Using VASP 6.6.1 with PBE, we screen 10 films that contain tellurium one by one for an electron affinity of 3.68 eV within 0.05 eV. Previously calculated band gaps of the candidates are given below.

| candidate | crystal structure | film | band gap (eV) |
|---|---|---|---|
| HfReTe2S2(110) | Imm2 | 10.5 Å | 0.181 |
| MgZn2Te3(11-20) | P3m1 | 4.4 Å | 2.495 |
| Be3CdTe2S2(11-20) | R3m | 7.8 Å | 1.923 |
| CsVAs2Te7(100) | C2 | 5.3 Å | 0.280 |
| Cd5Te2Se3(100) | Imm2 | 4.5 Å | 1.911 |
| Si5Te2O8(001) | – | 9 Å, Te at the surface | 1.547 |
| CuTe2Br(010) | P2_1/c | 9.6 Å | 0.220 |
| ScCoTe(110) | half-Heusler | 4.3 Å | 0.219 |
| Ag2Te(001) | P2_1/c | 7.7 Å | 0.519 |
| BeCdTeSe(11-20) | P3m1 | 10.4 Å | 1.654 |

For films that contain tellurium, earlier results link a larger band gap mostly to a smaller electron affinity. This guides the selection. CuTe2Br(010) is tried first, with an electron affinity of 5.20 eV. The result exceeds the target. Next is MgZn2Te3(11-20), with a larger band gap of 2.495 eV, which yields 3.10 eV. From a straight line through the last two points, the target lies at a band gap near 1.867 eV. We calculate Cd5Te2Se3(100) (1.911 eV) and obtain 3.70 eV. This crystal meets the target of 3.68 eV, ending the search after three runs.